Selecting from crystals of space group P-4m2 that contain antimony by volume per atom

Task: among 12 crystals of space group P-4m2 that contain antimony, identify one whose volume per atom is 29.849 Å³ to within 0.500 Å³. The volume per atom is obtained with SevenNet-0+D3(BJ) calculations in SevenNet, one crystal at a time.

For every candidate the mean atomic mass is known in advance:

| candidate | mean atomic mass (u) |
|---|---|
| In4Sb3P | 107 |
| Al4Sb3P | 63 |
| Al4BiSb3 | 85 |
| Ga4BiSb3 | 107 |
| In4BiSb3 | 129 |
| GaAlSb2 | 85 |
| GaBSb2 | 81 |
| GaInSb2 | 107 |
| Al2SbP | 52 |
| In2BiSb | 140 |
| Ga4Sb3P | 84 |
| Al2SbAs | 63 |

Earlier results for crystals of space group P-4m2 that contain antimony show that those with a higher mean atomic mass mostly have a larger volume per atom. This guides the choice. We begin with Al4Sb3P, which gives 26.439 Å³. Since the value falls short of the target, we choose a higher mean atomic mass: Ga4Sb3P (84 u), which gives 26.138 Å³. For Ga4Sb3P the value moved the wrong way, so the mean atomic mass is clearly not the only factor. The search carries on. Since the value falls short of the target, we choose a higher mean atomic mass: In4Sb3P (107 u), which gives 32.476 Å³. Too high, so Al4BiSb3 is tried next, with its lower mean atomic mass of 85 u. Result: 29.899 Å³. That is close enough to the target, so this crystal is the answer.